The aim is to find the biaxial strain in the (0001) plane at which the density of ZrHf (WC type) reaches 9.75 g/cm³, within 0.04 g/cm³. Calculations with PET-OMat-S in UPET are used to answer this. The choice is limited to -3, -1.5, 0, +1.5 and +3 %, because runs were possible only at these settings.

A first run at -1.5 % results in 9.97 g/cm³.

Up to this point the value was too high. It is known that stretching a crystal usually lowers its density, so the search moved to 0 % and obtained 9.78 g/cm³. The result lies close enough to 9.75 g/cm³ to count as a match, and the search stopped here.